We sought, among 12 crystals that contain lanthanum, a crystal with an effective electron mass of 0.384 mₑ, within 0.070 mₑ. The effective electron mass was calculated for one candidate at a time with PBEsol in VASP 6.6.1.

The band gap of each candidate, as known from earlier calculations, is listed in the table below.

| candidate | structure | band gap (eV) |
|---|---|---|
| LaLuYScO6 | R3 | 3.90 |
| LaTaSn2O6 | Fm-3m | 1.18 |
| KLaSn2O6 | P4/mmm | 1.46 |
| KLaGeO4 | P4/nmm | 1.64 |
| La2TaNbO8 | P2 | 3.48 |
| LaLuAl2O6 | Pm | 2.14 |
| La2YScO6 | P3m1 | 3.53 |
| LaSc2BiO6 | R32 | 1.85 |
| La2YAlO6 | P2_1 | 4.03 |
| LaYTa2O8 | Cm | 3.64 |
| NaLiLa2Sn4O12 | Pm | 2.27 |
| La2MgTiO6 | P2_1/c | 3.24 |

Earlier results for crystals that contain lanthanum show that those with a larger band gap mostly have a larger effective electron mass, and this trend was used to guide the choice of candidates.

1. The calculation for La2MgTiO6, the first candidate, gives 2.027 mₑ.
2. This is too high, so a crystal with a smaller band gap was chosen next: LaTaSn2O6, with a band gap of 1.18 eV. It gives 0.256 mₑ.
3. The last two results, connected by a straight line, point to a band gap of around 1.33 eV. Of those remaining, KLaSn2O6 lies nearest at 1.46 eV and yields 0.210 mₑ.
4. That KLaSn2O6 lies further from the target than expected shows that the band gap is not all that matters. Since the result is too low, a candidate with a larger band gap was selected, namely KLaGeO4 (1.64 eV), which gives 0.384 mₑ.

This is the crystal sought, identified after four runs.